Setting the mean nearest-neighbour distance of GaFe3O6 (R3) by adjusting the biaxial strain in the (0001) plane

This page records a search for the biaxial strain in the (0001) plane at which the mean nearest-neighbour distance of GaFe3O6 (R3) comes to 1.9465 Å, with a tolerance of 0.0009 Å. All runs use PBE in VASP. Any answer must be taken from the settings that can actually be run, which are -1, -0.5, 0, +0.5 and +1 %.

The first run, at 0 %, gives 1.9378 Å. The value so far is too low. Since stretching a crystal usually moves its atoms apart, the next run moves to +1 %, which gives 1.9466 Å. This meets the target of 1.9465 Å within the tolerance, so no further runs are needed.